## The in-plane stress of Al4Sb3As (I-42m) as a function of the biaxial strain in the (001) plane

The question is at which biaxial strain in the (001) plane the in-plane stress of Al4Sb3As (I-42m) reaches 1.971 GPa, within 0.200 GPa. Calculations with PBEsol in VASP provide the answer. Only the settings -2.4, -1.2, +1.2 and +2.4 % can be examined, as the runs are restricted to these values.

The first calculation, at −2.4 %, gives −2.217 GPa. Because more stretching needs more tensile stress, a result that is too low points to the side of the range where +1.2 % lies, and the run at that setting gave 0.986 GPa.

Drawing a straight line through the last two points suggests a setting of about +2.3 %. The calculation at +2.4 %, the nearest possible value, gives 1.894 GPa. This lies within the tolerance, and the search ended there.